### Thickness of a film with (110) faces needed for the target band gap of CdTe (zinc blende)

The task is to find the thickness of a film with (110) faces giving CdTe (zinc blende) a band gap of 1.448 eV, to within 0.020 eV. Runs are done with PBEsol in the unnamed plane-wave code. Calculations can be run at 6.9, 9.2, 11.5 and 13.8 Å and at no other settings.

We start at 11.5 Å and obtain 1.300 eV. This is too low, and one run does not show which way to go, so a second run follows at 13.8 Å. It gives 1.212 eV. Wrong direction. We switch to the other side, 6.9 Å, and get 1.515 eV. Between 6.9 Å and 11.5 Å lies the target, so we run at 9.2 Å. It gives 1.438 eV. The target, 1.448 eV, is met within tolerance. Search complete.